Selecting from single layers that contain oxygen by ionisation energy

The task is to find which of 12 single layers that contain oxygen has an ionisation energy of 4.5 eV, within 0.2 eV. The ionisation energy is calculated for one candidate at a time with PBE in Quantum ESPRESSO 7.5.

We start from the mean nearest-neighbour distance of the candidates, taken from earlier calculations and collected in the table below.

| candidate | mean nearest-neighbour distance (Å) |
|---|---|
| CrBrO | 2.1568 |
| Au2SO4 | 1.6646 |
| Pb4SO3 | 2.4046 |
| NbIBrO | 2.2762 |
| GeSn3O4 | 2.1340 |
| V2O5 | 1.6999 |
| WO2 | 2.0505 |
| MoO3 | 1.7659 |
| SnO2 | 2.1208 |
| IO3 | 1.8776 |
| Cu2SO4 | 1.6040 |
| SnPbO2 | 2.2892 |

For single layers that contain oxygen, earlier results suggest that the ionisation energy is mostly lower when the mean nearest-neighbour distance is larger. The choice of candidates follows this trend.

Our first calculation, for IO3, gives an ionisation energy of 8.1 eV. The result is above the target. We move to a crystal with a larger mean nearest-neighbour distance, Pb4SO3 at 2.4046 Å, and obtain 4.1 eV. From a straight line through the last two points, the target should lie near a mean nearest-neighbour distance of 2.3519 Å. Among the remaining candidates, SnPbO2 (2.2892 Å) is closest, and it yields 4.6 eV. Since this matches 4.5 eV within the tolerance, the search ends with this crystal.